Target uniaxial stress of Ba2Ru2N3F3 (Fmm2) reached through the strain along [100] under uniaxial stress

The aim is a uniaxial stress of −0.687 GPa for Ba2Ru2N3F3 (Fmm2), within 0.100 GPa. The strain along [100] under uniaxial stress required is searched for with PET-OMAD-S in UPET 0.3.1. No settings other than -1.6, -0.8, +0.8 and +1.6 % were considered in the runs.

The search is started at +1.6 %, which gives 1.487 GPa. So far the value is too high. +0.8 % is tried next, since more stretching needs more tensile stress. It gives 0.672 GPa. A straight line through the last two runs reaches the target at about −0.53 %. The nearest available setting, −0.8 %, gives −0.738 GPa. This is within the tolerance, and the search is ended.